Screening crystals that contain oxygen for a specified transverse speed of sound

Among 8 crystals that contain oxygen, one is sought whose transverse speed of sound lies within 0.100 km/s of 4.195 km/s. Each candidate is calculated in turn with PET-OMat-S in UPET.

Earlier calculations give the following values of volume per atom for the candidates.

```
candidate          volume per atom (Å³)
CaRh2O6 (P-31m)                    13.0
ZrHf2Ge2O10 (R3m)                  10.4
MnSiO4 (Cmmm)                       8.8
Ti3GeO8 (C2)                       24.0
CrCoO3 (R32)                        9.4
BeHg3O4 (I-42m)                    14.6
V2Cd2O7 (C2/m)                     14.9
ReMoO6 (P4/mmm)                    13.8
```

For crystals that contain oxygen, previous results show that the transverse speed of sound is mostly lower where the volume per atom is larger. The next candidate is chosen with this in mind.

The calculation of ZrHf2Ge2O10, as first candidate, yields 2.954 km/s. This is too low, so a crystal with a smaller volume per atom is taken next: MnSiO4, with 8.8 Å³. It gives 5.170 km/s. Joining the two latest results by a straight line places the target near a volume per atom of 9.5 Å³. CrCoO3, with 9.4 Å³, is the nearest remaining candidate and yields 4.588 km/s. Search concluded without a match. On the results so far and the selection rule, the sought crystal should have a volume per atom between 9.4 Å³ and 10.4 Å³, yet none of the remaining candidates falls within that interval. The closest value obtained was that of CrCoO3, at 4.588 km/s.